Choosing the strain along [001] under uniaxial stress that gives ZrTi2MoSi8 (C222) a target volume per atom

Using GPAW 26.7.0 and PBE, we search for the strain along [001] under uniaxial stress at which ZrTi2MoSi8 (C222) reaches a volume per atom of 14.413 Å³ within 0.020 Å³. Calculations are available only at the following settings: -3.6, -2.4, -1.2 and 0 %.

A first calculation at 0 % returns 14.644 Å³. So far the result is too high. We know that stretching a crystal usually gives it more volume. Following that, the next run uses −2.4 % and yields 14.409 Å³.

We have reached the target of 14.413 Å³ within the tolerance, so we stop. For exactly 14.413 Å³, interpolation between the runs gives about −2.36 %.